My question here is simple: what biaxial strain in the (110) plane brings the volume per atom of Ba2SnPbO6 (Fm-3m) to 15.279 Å³, give or take 0.030 Å³? To find out, I ran PBEsol calculations in VASP 6.6.1. The settings available to me were limited to -1.6, -0.8, 0, +0.8 and +1.6 %.

My first run, at 0 %, gives 14.953 Å³. So far the value was too low. It is well established that stretching a crystal usually gives it more volume, so the next setting to try was +0.8 %, and it gave 15.114 Å³. Drawing a straight line through the last two results, I expect the target near +1.62 %. I ran the closest available setting, +1.6 %, and got 15.277 Å³. That is close enough to the target of 15.279 Å³, so the search ends after three runs.